Adjusting the minimum direct gap of GeBiSbTe4 (single layer) by varying the biaxial strain in its plane

The aim of this experiment is to find the biaxial strain in its plane at which GeBiSbTe4 (single layer) has a minimum direct gap of 0.643 eV, with a tolerance of 0.005 eV. The runs use WC in GPAW. Calculations are available only at the following settings: -2, -1, 0, +1 and +2 %.

At +2 %, the starting point, the calculation gives 0.486 eV. At the outer end of the range, the first run fell short of the target. This leaves one direction open, and the protocol continues with +1 %. The value obtained there is 0.558 eV. Assuming a straight-line dependence through the last two runs, the target would be met at about -0.2 %. At 0 %, the nearest available setting, the result is 0.629 eV. The direction was right and the step too short, so -2 % is tried next and yields 0.667 eV. The last two runs, joined by a straight line, point to roughly -0.7 %. The closest setting that can be used is -1 %, and it yields 0.641 eV. With this the target of 0.643 eV is met within the tolerance, and the search is complete.